Which thickness of a film with (110) faces brings the band gap of CdS (rock salt) to 0.4 eV, give or take 0.1 eV? The answer comes from HSE06 calculations in VASP. Before these calculations, the crystal structures had been relaxed with PBEsol. Results are available for 5.7, 9.5, 13.3 and 17.2 Å, and nowhere in between.

The search opens with a run at 5.7 Å, which gives 0.0 eV. Starting from an end of the range produced a value that was too low, so all remaining candidates lie on one side. Next in line is 13.3 Å, with a result of 0.7 eV. The runs at 5.7 Å and 13.3 Å enclose the target. At 9.5 Å, between them, the result is 0.4 eV. Since this lies within the tolerance of the target, no further runs are needed.